### Search among crystals that contain bismuth for a given elastic constant C12

Which of the 12 crystals that contain bismuth has an elastic constant C12 of 57.94 GPa, within 4.00 GPa, is found by calculating candidates in turn with PET-MAD-S 1.6 in UPET. Previous calculations provide the formation energy of all candidates. They are collected in the following table.

| candidate | formation energy (eV/atom) |
|---|---|
| LiIn2BiSe2 (I-4m2) | -0.66 |
| CuAgPdBi (F-43m) | 0.12 |
| InAu3Bi4 (P-3m1) | 0.00 |
| InAg9SnBi (P3m1) | 0.04 |
| InIrBi (half-Heusler) | -0.12 |
| La4Bi3Sb (Pm-3m) | -1.34 |
| MgSnBi2 (R3m) | -0.03 |
| Al2GaBiAs2 (I-4m2) | -0.30 |
| CuAu2Bi (Heusler) | 0.24 |
| LaBi (rock salt) | -1.29 |
| NaBiSeS (R3m) | -0.88 |
| SrHfBiSb (R3m) | -0.81 |

In earlier results for crystals that contain bismuth, the formation energy and the elastic constant C12 mostly rise together: a higher formation energy, a higher elastic constant C12. This trend guides the search among the candidates.

We start with La4Bi3Sb. The result is 10.44 GPa. The last result is too low, so the next candidate has a higher formation energy: LiIn2BiSe2, with -0.66 eV/atom. It gives 20.88 GPa. Too low. Next is a crystal with a higher formation energy, namely MgSnBi2 (-0.03 eV/atom), which gives 31.35 GPa. Since the value is below the target, we move to a higher formation energy and take CuAu2Bi, whose formation energy is 0.24 eV/atom. The result is 99.47 GPa. From the last two results, a straight line places the target near a formation energy of 0.08 eV/atom. Nearest among those left: CuAgPdBi (0.12 eV/atom). Result: 100.08 GPa. The rule of thumb fails for CuAgPdBi, whose result moved away from the target. So the formation energy is not sufficient as a guide, and the search proceeds. To lower the result, InAu3Bi4 is taken next, with a lower formation energy of 0.00 eV/atom. It gives 59.12 GPa. The result is within the tolerance, so this is the crystal that was looked for.